The search covers 10 crystals of four elements for a density of 6.04 g/cm³, within 0.30 g/cm³. Each candidate is run separately with PET-OMat-S in UPET. Already known for all candidates is the mean atomic mass:

```
candidate	structure	mean atomic mass (u)
AlCo4Si3Ge4	I-42m	53
Nb3Co6NiW3	Cm	96
YAl2GaN4	P3m1	34
In2NiCu4Ag	Pm	81
Ti4V2CN	P-3m1	40
KNaInHg	P4/nmm	94
MnNiPdPt	Pmmm	104
ZrHfSiGe	P2_1/m	93
AlInSbP	P3m1	74
Ti3NiPd4Si8	Pm	53
```

Earlier results for crystals of four elements show that a higher mean atomic mass mostly goes with a higher density, which guides the choice.

The first candidate, MnNiPdPt, gives 12.42 g/cm³. To come down, the next choice is AlCo4Si3Ge4, whose mean atomic mass of 53 u is lower. It gives 6.20 g/cm³. This is the crystal that was wanted, and the search ends.